Objective: one of 14 crystals of four elements with an effective hole mass of 1.7 mₑ, to within 0.1 mₑ. Method: PBE in VASP, one candidate per run. From earlier calculations, the candidates have the following band gaps:

```
candidate,structure,band gap (eV)
YSc2In2N5,R-3m,1.33
Sc2SnPbO6,R3,2.31
LaAl2BiO6,P4/nbm,2.87
ZrHfTi2O8,Pmmm,1.85
Na2LiBr2Cl,P3m1,4.29
Ag6TeSI2,C2,0.38
Ga2Tl2Te3Se,Cmmm,0.51
ZrSi2SnO8,Immm,2.19
Tl9SbAs2S9,P3m1,1.36
CaCdSn2O6,R3,1.76
MgZnTeSe,P3m1,0.47
Al2B2PN3,P3m1,0.96
ScInPN,P3m1,0.79
NaMn2InS4,I-42m,1.56
```

The selection is guided by earlier results for crystals of four elements: in these, band gap and effective hole mass mostly increase together. Starting with CaCdSn2O6, the effective hole mass is 2.4 mₑ. This is above the target, so the next candidate has a smaller band gap: Al2B2PN3, with a band gap of 0.96 eV. It gives 0.4 mₑ. A straight line through the last two results places the target at a band gap of about 1.48 eV. The closest remaining candidate is NaMn2InS4 (1.56 eV), which gives 1.8 mₑ. With this result, the crystal matching the target of 1.7 mₑ is found.